The task is to find, among 16 crystals of space group R3m, a crystal with a band gap of 0.29 eV, within 0.07 eV. We calculate the band gap for one candidate after another, with r2SCAN in GPAW 26.7.0. The crystal structures were not relaxed with the same method. That step had already been done with PBE+D3(BJ).

Each candidate comes with a known mean atomic mass, listed here.

```
candidate  mean atomic mass (u)
NbS2                         52
Cd2AsI                      107
NaAsNF                       33
MoTeSe                      101
ScCuAsCl                     55
MoSeS                        69
NbTeS                        84
WS2                          83
Cd2AsCl                      84
Bi2Te2Se                    150
Mg2PBr                       40
MoS2                         53
GaS                          51
AuBiAsI                     152
LiInNCl                      43
WO2                          72
```

The choice is guided by what earlier results show for crystals of space group R3m. Within this group, a higher mean atomic mass mostly comes with a smaller band gap. The first candidate is Bi2Te2Se, and its band gap comes out as 0.59 eV. Since the value is too high, the next candidate should have a higher mean atomic mass. We take AuBiAsI, with 152 u, which gives 0.28 eV. The result lies within the tolerance, which makes this the crystal sought. No further candidates need to be checked.